Goal: a density of 6.818 g/cm³, within 0.200 g/cm³, among 13 crystals that contain yttrium. One candidate per run, calculated with optB88-vdW in CP2K 2026.2.

The following table gives the mean atomic mass of every candidate, known in advance.

```
candidate         mean atomic mass (u)
YAg (CsCl type)                     98
YAu (CsCl type)                    143
YHg (CsCl type)                    145
Y4As2S3 (P-6m2)                     67
LiYI2F2 (R3m)                       65
YPS4 (I-4)                          41
YAgI2F2 (R3m)                       81
YCd3 (Fm-3m)                       107
Y2O3 (R3m)                          45
Y2CdS4 (spinel)                     60
YScGaN3 (Imm2)                      41
YC2 (I4/mmm)                        38
Y6AlGaC2 (Fm-3m)                    65
```

Earlier results for crystals that contain yttrium indicate that those with a higher mean atomic mass mostly have a higher density, and the search uses this.

The first candidate is YC2, with a density of 4.522 g/cm³. Too low. A candidate with a higher mean atomic mass is next, YAgI2F2 (81 u), which gives 4.957 g/cm³. Since the value is too low, the next candidate is YCd3, whose mean atomic mass is higher (107 u). Result: 7.546 g/cm³. The last two results give a linear estimate of about 100 u for the mean atomic mass, so YAg, at 98 u, is next. It gives 6.808 g/cm³. This crystal is the one sought, and the search ends.